PdTe2 (CdI2 type): dependence of the mean nearest-neighbour distance on biaxial strain in the (0001) plane

Target: a mean nearest-neighbour distance of 2.747 Å (tolerance 0.002 Å) for PdTe2 (CdI2 type), adjusted through the biaxial strain in the (0001) plane. Method: PBE, CP2K. The computed settings are restricted to -2, -1, 0, +1 and +2 %.

The search starts at 0 %, with a result of 2.755 Å.

Because stretching a crystal usually moves its atoms apart and the present value is too high, setting -1 % was taken next. It gave 2.746 Å.

The result at -1 %, 2.746 Å, lies within the tolerance, so the search ends after two runs.